## Volume per atom of ZrHf3Se8 (C2/m) as a function of biaxial strain in the (100) plane

I wanted to know at which biaxial strain in the (100) plane the volume per atom of ZrHf3Se8 (C2/m) reaches 24.981 Å³, within 0.080 Å³. I answered this with calculations using r2SCAN+D3(BJ) in VASP. I can only run the calculation at the following settings: -2, -1, 0, +1 and +2 %.

I started at 0 %, which gives 25.191 Å³. The current value is too high. From physics, stretching a crystal usually gives it more volume. The next setting is therefore −1 %, and there the value is 24.799 Å³. Neither −1 % nor 0 % gives a result within the tolerance, although 24.981 Å³ lies between the two, and no setting lies between them. I report −1 % as the closest, at 24.799 Å³. A straight line through both results meets 24.981 Å³ at about −0.5 %.